**Setting the strain along [001] under uniaxial stress for a given band gap of BiSBr (Pnma)**

The question is at which strain along [001] under uniaxial stress the band gap of BiSBr (Pnma) reaches 1.94 eV, within 0.01 eV. It is answered by PBE+D3(BJ) calculations in GPAW. Runs can be performed at the following settings only: -2.4, -1.2, 0, +1.2 and +2.4 %.

First, 0 % is tried. This gives 1.88 eV. The value is too low. Since the direction is not yet known, −2.4 % is tried next, and 1.81 eV is obtained. From a straight line through the last two results, the target is expected near +2.1 %. The run is made at +2.4 % and gives 1.94 eV. With this, the target of 1.94 eV is met within the tolerance, and the search is ended.